## Searching crystals of three elements for a given maximum zone-centre phonon frequency without LO shift

Which of 12 crystals of three elements has a maximum zone-centre phonon frequency without LO shift of 106.50 cm⁻¹, within 20.00 cm⁻¹? To answer this, the candidates are calculated one at a time with PET-MAD-S 1.6 in UPET 0.3.1. The table below lists the bulk modulus of each candidate. These values come from earlier calculations.

| candidate | structure | bulk modulus (GPa) |
|---|---|---|
| InCu4Sn | F-43m | 96.43 |
| NaAgF2 | R-3m | 58.78 |
| RbPbI3 | cubic perovskite | 16.65 |
| Ge3Sn5C2 | Cm | 65.01 |
| ZnSiO3 | R3c | 249.91 |
| ScZn3B | Pm-3m | 91.39 |
| V4SiC3 | P6_3/mmc | 216.49 |
| AlInS3 | P6_3/mmc | 85.60 |
| HfVRe | Imma | 177.99 |
| NbWSi4 | F222 | 188.23 |
| Si3Ge4Sn3 | Cm | 60.77 |
| Pb5Te4Se | C2/m | 39.83 |

Among crystals of three elements, the bulk modulus and the maximum zone-centre phonon frequency without LO shift mostly rise together. So a higher bulk modulus points to a higher maximum zone-centre phonon frequency without LO shift. This guides the next choice.

The first calculation is for NbWSi4. Its maximum zone-centre phonon frequency without LO shift is 431.48 cm⁻¹. The result is too high. The next candidate is AlInS3, with a lower bulk modulus of 85.60 GPa. It gives 455.31 cm⁻¹. The result for AlInS3 moved away from the target. This goes against the rule of thumb. So the bulk modulus is not all that counts. The search goes on. Since the value lies above the target, the search moves to a lower bulk modulus and takes RbPbI3 (16.65 GPa), which yields 85.41 cm⁻¹. On a straight line through the last two points, the target lies at a bulk modulus of about 20.58 GPa. Pb5Te4Se, with 39.83 GPa, is nearest among those left. Its result is 109.35 cm⁻¹. So this crystal meets the target of 106.50 cm⁻¹. The search stops.